# Screening crystals of two elements for a target mean nearest-neighbour distance

Out of 13 crystals of two elements, I want one whose mean nearest-neighbour distance comes to 2.75 Å within 0.02 Å. The calculations use MACE-MPA-0 in MACE, and I do them for one candidate at a time.

The mean atomic mass is already known for every candidate and is listed below.

| candidate | structure | mean atomic mass (u) |
|---|---|---|
| ErAs | rock salt | 121 |
| FePb | P6/mmm | 132 |
| SbO2 | fluorite | 51 |
| CoSn2 | I4/mcm | 99 |
| Si3Sn | P-4m2 | 51 |
| V7Ir | I4/mmm | 69 |
| InCo | R-3m | 87 |
| TiGe | P6_3/mmc | 60 |
| GeB4 | R-3m | 23 |
| TiAu | P-3m1 | 122 |
| CaMg2 | P6/mmm | 30 |
| BeNi | CsCl type | 34 |
| Ta3Si | Pm-3n | 143 |

I picked the candidate using earlier results for crystals of two elements, where the mean nearest-neighbour distance is mostly larger when the mean atomic mass is higher. The first calculation, for TiAu, gives a mean nearest-neighbour distance of 2.81 Å. Since the result is above the target, I picked a crystal with a lower mean atomic mass: ErAs, at 121 u. It gives 2.89 Å. The rule of thumb fails for ErAs, whose result is further from the target. I note that mean atomic mass is not decisive and go on. Since the result is above the target, I picked a crystal with a lower mean atomic mass: CoSn2, at 99 u. It gives 2.74 Å. This is the crystal I was looking for, so the search ends here.